# Finding the thickness of a film with (010) faces at which TiMo (Cmmm) reaches a given mean nearest-neighbour distance

To find the thickness of a film with (010) faces that gives TiMo (Cmmm) a mean nearest-neighbour distance of 2.6771 Å within 0.0002 Å, I ran PBE calculations in Quantum ESPRESSO 7.5. We can only run the calculations at 4.7, 7, 9.3 and 11.7 Å.

Run one, at 4.7 Å: 2.6388 Å. With the first run at the limit of the range giving a value that was too low, every remaining setting lies on one side of it. Next in line was 9.3 Å, which gave 2.6777 Å. The results at 4.7 Å and 9.3 Å bracket the target. At 7 Å, between them, the value is 2.6771 Å. This lies within the tolerance of the target, which ends the search.